To find, among 10 crystals with the cubic perovskite structure that contain fluorine, the one with a Young's modulus of 94.0 GPa, within 3.0 GPa, I calculated the candidates one by one using SevenNet-l3i5 in SevenNet.

For each candidate, the mean nearest-neighbour distance is known from earlier calculations. Here they are:

| candidate | mean nearest-neighbour distance (Å) |
|---|---|
| CsCaF3 | 2.480 |
| CsHgF3 | 2.527 |
| RbNiF3 | 2.239 |
| LiMgF3 | 2.116 |
| RbSnF3 | 2.566 |
| KPbF3 | 2.622 |
| KSnF3 | 2.549 |
| MgAgF3 | 2.158 |
| NaMgF3 | 2.140 |
| KMgF3 | 2.194 |

For crystals with the cubic perovskite structure that contain fluorine, earlier results show the mean nearest-neighbour distance and Young's modulus mostly move in opposite directions: where the mean nearest-neighbour distance is larger, the Young's modulus is mostly lower. That guided the choice.

For KSnF3, the first one I calculated, the result was 40.3 GPa. To bring the value up, the next candidate needed a smaller mean nearest-neighbour distance, so I took MgAgF3 (2.158 Å), which gave 94.0 GPa. This is therefore the crystal the search was meant to find, reached after two runs.